Tuning the strain normal to the plane of Au8SO3 (P-42m) by biaxial strain in the (001) plane

We search for the biaxial strain in the (001) plane at which the strain normal to the plane of Au8SO3 (P-42m) reaches 1.489 % within 0.300 %, computing each run with PBEsol in VASP 6.6.1. Runs are possible only at -1.6, -0.8, +0.8 and +1.6 %, and the search therefore stays within this set.

We begin with a run at +0.8 %. It gives -1.454 %. The current value is too low. Since a crystal that is stretched in a plane usually gets thinner across it, the search moves to -1.6 %, which gives 2.954 %. A straight line through the last two runs reaches the target at about -0.80 %. The nearest available setting is -0.8 %, and it gives 1.482 %. With this result inside the tolerance around the target of 1.489 %, the search concludes after three runs.